Which of 13 crystals that contain phosphorus has an effective electron mass of 0.158 mₑ, within 0.020 mₑ? The effective electron mass is calculated for one candidate at a time. The calculations use PBEsol in Quantum ESPRESSO 7.5. The table below shows the minimum direct gap for each candidate. These values come from earlier calculations.

| candidate | minimum direct gap (eV) |
|---|---|
| InP (wurtzite) | 0.6 |
| Zn2PI (R3m) | 0.8 |
| Al4SbAs2P (Amm2) | 0.6 |
| Si2P2S (Cmc2_1) | 1.3 |
| AuAsP2O7 (C2) | 2.3 |
| MgZnPI (Pmm2) | 2.0 |
| Ba2AuP (Heusler) | 0.7 |
| Al2InP3 (P3m1) | 1.8 |
| GaPO4 (Pnma) | 3.9 |
| Y2AsPO8 (I-4m2) | 4.2 |
| In4CdP4Se (R3m) | 0.4 |
| Ga3AsP2 (P3m1) | 1.2 |
| Ga5InP6 (Cm) | 1.1 |

For crystals that contain phosphorus, earlier results link two properties. When the minimum direct gap is larger, the effective electron mass is mostly larger. The search follows this trend. First comes In4CdP4Se. Its result is 0.040 mₑ. The value falls short. So the search moves to a larger minimum direct gap. Next is Zn2PI, with 0.8 eV. It yields 0.156 mₑ. The search ends here. This crystal is the one sought.